The task is to find the biaxial strain in the (0001) plane that brings the strain normal to the plane of MgSe (wurtzite) to -1.08 %, within 0.20 %, using PBE in SIESTA. Our options for the calculation are -2, -1, +1 and +2 %. Any answer has to be one of these.

Starting with -2 %, the result is 1.79 %. We are too high at this point. The physics helps here: a crystal that is stretched in a plane usually gets thinner across it. So we move to -1 %, and that gives 0.90 %. A linear estimate from the last two runs points to about +1.2 %. Taking the nearest available setting, +1 %, we get -1.01 %. That is within the tolerance, so we stop.